For Na2MgGeO4 (C2/m), the biaxial strain in the (001) plane was sought at which the volume per atom equals 10.670 Å³ to within 0.050 Å³, using VASP with PBEsol. Runs can be carried out at -3, -1.5, 0, +1.5 and +3 % and at no other settings.

The first setting tested was 0 %, giving 10.294 Å³. As the result is too low and stretching a crystal usually gives it more volume, the search was moved accordingly. With +3 %, 10.789 Å³ was obtained. The target lies between the results at 0 % and +3 %, so +1.5 %, between the two, was tried next. It gave 10.539 Å³. No setting meets the target. The target of 10.670 Å³ lies between the results for the neighbouring settings +1.5 % and +3 %, but neither is within the tolerance. The closest result, 10.789 Å³, was obtained with +3 %. Linear interpolation between the two results reaches the target at about +2.3 %.